## Screening of crystals of three elements for minimum direct gap

The aim is to find, among 11 crystals of three elements, one with a minimum direct gap of 2.741 eV to within 0.100 eV. Candidates are calculated one after another using PBEsol+U in VASP. The geometries come from an earlier relaxation with PBEsol. The mean atomic mass is already known for every candidate and is listed below.

```
candidate         structure  mean atomic mass (u)
LiCuS              P4_2/mmc                  34.2
Mg4CdO5              I4/mmm                  29.0
La2Ti2O7              Fd-3m                  44.1
KZnF3      cubic perovskite                  32.3
HfGeO4                P-4m2                  52.5
TaVO5                  I4mm                  44.6
NbCoO4                 C2/m                  36.0
TiZnO3                 Imma                  32.2
ScFeO3                  R32                  29.8
WMoO6                I4/mmm                  47.0
GaFeO3                  R32                  34.7
```

Previous results show a trend within crystals of three elements: a higher mean atomic mass mostly goes with a smaller minimum direct gap. The search uses this to choose.

Calculation begins with TaVO5, which gives 0.286 eV. Too low a result leads to TiZnO3, a candidate with a lower mean atomic mass (32.2 u). The calculation gives 2.532 eV. Joining the last two results by a straight line gives a mean atomic mass of roughly 31.0 u for the target. With a mean atomic mass of 29.8 u, ScFeO3 is the closest of those left, and its result is 2.745 eV. With this value inside the tolerance, the search is complete after three runs.